There are 11 crystals of space group I4/m to choose from. The target is a density of states near the Fermi level of 0.491 states/eV per atom, with a tolerance of 0.020 states/eV per atom. The candidates are calculated one after another with LDA in VASP 6.6.1. The structures used here come from an earlier relaxation with r2SCAN.

The mean atomic mass does not need to be calculated. The table lists it for every candidate.

```
candidate  mean atomic mass (u)
Nb5Te4                   108.33
Ir4W                     190.54
Ru4W                     117.62
Nb5S4                     65.86
Sr2RuSnO6                 49.10
Cu4Pd                     72.12
Sr2HfRuO6                 55.08
Sr2ZrRuO6                 46.35
Nb5Se4                    86.71
Ag4TeSe5                  95.39
BaPt4Si4                 114.44
```

Among crystals of space group I4/m, a higher mean atomic mass mostly goes with a higher density of states near the Fermi level. This is known from earlier results. It helps us choose the next candidate.

The first candidate is Cu4Pd. Its density of states near the Fermi level comes out as 0.321 states/eV per atom.

The value lies below the target. A crystal with a higher mean atomic mass is therefore next. This is Ag4TeSe5, at 95.39 u. The result is 0.480 states/eV per atom.

This crystal meets the target. No further candidates need to be checked.